The aim was a volume per atom of 16.04 Å³ for TiTaMo6 (P4/mmm), within 0.01 Å³, by adjusting the strain along [100] under uniaxial stress. All runs were EAM calculations in LAMMPS. I should mention that I'm limited to 0, +1, +2 and +3 %, and runs at any other setting aren't possible.

At +2 %, the starting point, the result was 16.17 Å³. So far the value had come out too high. As stretching a crystal usually gives it more volume, the sensible next step was 0 %, and that run gave 16.04 Å³. So 0 % does the job, giving 16.04 Å³ against the target of 16.04 Å³, and it took two runs.